Which share of Sn replaced by Si brings the band gap of SnO2 (Pbcn) to 2.383 eV? We accept results within 0.200 eV. Each run is done with VASP 6.6.1 at the PBEsol level. Runs are only possible at 25, 50, 75 and 100 %.

Starting point: 25 %. This gives 1.607 eV. The opening run used one end of the settings. Its value is below what we want. Only the settings on one side can help now. With 50 %, the result is 2.393 eV. This value is close enough to the target of 2.383 eV. The search took two runs. If exactly 2.383 eV is needed, interpolation points to about 49.7 %.